Choosing a crystal with a set change in volume per atom from a group of point defects in crystals that contain selenium

The question was which of 12 point defects in crystals that contain selenium would reach a change in volume per atom of 2.2 %, to within 0.1 %. To answer it, the change in volume per atom was calculated for one candidate after another with HSE06, using the unnamed plane-wave code.

The table below lists the distance to the site's neighbours of each candidate, taken from earlier calculations.

```
candidate   crystal structure                      defect  mean distance to neighbours (Å)
ZnSe                 wurtzite  Sn-doped, cell of 36 atoms                           2.8326
InCuSe2                 I-42d  Mg-doped, cell of 32 atoms                           2.5704
PbSe2                  I4/mcm   P-doped, cell of 24 atoms                           2.2614
MgCu2SiSe4             Pmn2_1  Cl-doped, cell of 32 atoms                           2.6001
BaAl2Se2S2               Cccm   O-doped, cell of 28 atoms                           1.7676
BeAg2SnSe4                I-4  Cl-doped, cell of 32 atoms                           1.9973
Mg6Se5S                  C2/m   P-doped, cell of 48 atoms                           2.6363
BeSe              zinc blende  Au-doped, cell of 54 atoms                           2.4953
Nb3Se4                 P6_3/m  Br-doped, cell of 42 atoms                           2.8031
Cu3AsSe4                I-42m                    16.7% Cd                           2.6626
CdHg2Se2S              Cmc2_1  Cl-doped, cell of 36 atoms                           2.9085
GaCuSe2                 I-42d   V-doped, cell of 40 atoms                           2.5432
```

The choice was guided by earlier results for point defects in crystals that contain selenium, in which a larger distance to the site's neighbours was mostly found together with a larger change in volume per atom.

1. The first candidate was P-doped PbSe2, with a calculated change in volume per atom of -0.7 %.
2. This was too low, so a crystal with a larger distance to the site's neighbours was chosen next: Br-doped Nb3Se4, whose distance to the site's neighbours was 2.8031 Å. It gave 0.7 %.
3. To bring the value up, a candidate with a larger distance to the site's neighbours was needed. The choice was Cl-doped CdHg2Se2S, at 2.9085 Å, and its result was 2.2 %.

Since this was close enough to 2.2 %, this crystal was the one looked for and the search ended after three runs.